The goal is a transverse strain of 0.134 % for LiTaO3 (R3c), within 0.030 %. We change the strain along [11-20] under uniaxial stress and calculate the transverse strain with r2SCAN, using the unnamed plane-wave code. Pick the setting from this list: -1.5, -0.75, +0.75 and +1.5 %. Other values cannot be run.

The search starts at +1.5 %, with a result of -0.279 %. So far the result is too low. We use a known fact here: a crystal that is stretched in one direction usually shrinks across it. This points to +0.75 %, which gives -0.144 %. A straight line through the last two points crosses the target near -0.79 %. The closest setting we can run is -0.75 %. It gives 0.152 %. We are close enough to 0.134 % now, so we stop. In total we made three runs.